Lattice parameter a of Al3B5N8 (Pmm2) tuned by pressure

Calculations with rev-vdW-DF2 in VASP were used to find the pressure that brought the lattice parameter a of Al3B5N8 (Pmm2) to 5.4501 Å, within 0.0005 Å. We could run the calculations at 0, 0.5, 1 and 2 GPa, and at no other settings.

A first calculation at 0 GPa gave 5.4528 Å. So far the result was too high. It is known that pressure usually shortens the lattice parameters. On that basis 1 GPa was chosen next. It gave 5.4469 Å.

A straight line through the last two runs reached the target at about 0.46 GPa. The nearest available setting was 0.5 GPa, which gave 5.4500 Å. The result lay within the tolerance, so the search stopped there.